This section looks for a volume per atom of 19.660 Å³, to within 0.800 Å³, among 12 crystals of space group Pa-3. The volume per atom of each candidate is computed separately with MACE-MPA-0 in MACE. The table below gives the known mean atomic mass of every candidate.

| candidate | mean atomic mass (u) |
|---|---|
| TiO2 | 26.6 |
| HgS2 | 88.2 |
| ZrTe2 | 115.5 |
| GeO2 | 34.9 |
| SnSe2O6 | 41.4 |
| PdTe2 | 120.5 |
| PtP2 | 85.7 |
| CoSb2 | 100.8 |
| RuO2 | 44.4 |
| MgTe2 | 93.2 |
| MoP2 | 52.6 |
| SnP2 | 60.2 |

The choice is guided by earlier results for crystals of space group Pa-3, in which a higher mean atomic mass mostly coincides with a larger volume per atom.

We start with PtP2, which gives 15.945 Å³. This is too low, so a crystal with a higher mean atomic mass is next: CoSb2, with a mean atomic mass of 100.8 u. It gives 20.219 Å³. This crystal meets the target of 19.660 Å³ within the tolerance, and the search stops.